Finding the pressure that gives NiSi2 (fluorite) a chosen mean nearest-neighbour distance

Suppose we want the mean nearest-neighbour distance of NiSi2 (fluorite) to be 2.3099 Å, within 0.0040 Å. At which pressure does this happen? We find out through calculations with CHGNet 0.3.0, run in the chgnet package. Only 0, 5, 10, 15 and 20 GPa are available as settings for the runs, and any answer must be chosen from among them.

At 0 GPa, the starting point of the search, the result is 2.3366 Å. Since the result so far is too high and since pressure usually brings the atoms closer together, the sensible next step is 5 GPa. Running it gives 2.3121 Å. The result lies within the tolerance, which means the search is finished. Reaching 2.3099 Å took two runs.